Using r2SCAN in GPAW 26.7.0, we vary the biaxial strain in the (0001) plane for RbBe2BO3F2 (R32) until its minimum direct gap comes to 6.752 eV, within 0.020 eV. The crystal structures were relaxed beforehand with PBEsol. Only the settings -3.6, -2.4, -1.2 and 0 % are available for runs.

Our first run is at −3.6 %. It yields 6.437 eV.

Starting from an extreme setting gave a value that is too low. That leaves settings on one side only, and the next run, with −1.2 %, gives 6.691 eV.

The step helped but did not go far enough. At 0 %, further along, the result is 6.762 eV.

That is within the tolerance, which ends the search after three runs.

Between the runs, exactly 6.752 eV is reached at about −0.17 %, by interpolation.

The table below lists every run described above, in the order in which it was made.

```
strain (%)  minimum direct gap (eV)
−3.6                          6.437
−1.2                          6.691
0                             6.762
```